The transverse speed of sound of VFeSb (half-Heusler) depends on the share of Sb replaced by Bi. We look for the setting that gives 1.811 km/s, within 0.060 km/s. Each run uses r2SCAN in the unnamed code. Our data set gives results at 0, 25, 50, 75 and 100 % only.

We begin with 75 %. This gives 2.039 km/s. This is above the target. We do not yet know the direction, so a second run at 100 % follows. It yields 1.830 km/s. That is close enough to 1.811 km/s, and we stop here after two runs.